We look for the pressure that brings the minimum optical phonon frequency of Al2GaN3 (P4/nmm) to 159 cm⁻¹, within 1 cm⁻¹, using r2SCAN calculations in VASP 6.6.1. Runs are possible only at the following settings: 0, 5, 10 and 20 GPa.

At 0 GPa the first run gives 153 cm⁻¹.

Since the first run sat at one end of the range and came out too low, only the settings on the opposite side are left. 5 GPa is next and gives 155 cm⁻¹.

The step helped but did not reach the target. A run further on, at 10 GPa, yields 158 cm⁻¹.

This matches the target of 159 cm⁻¹ within the tolerance, so the search ends after three runs.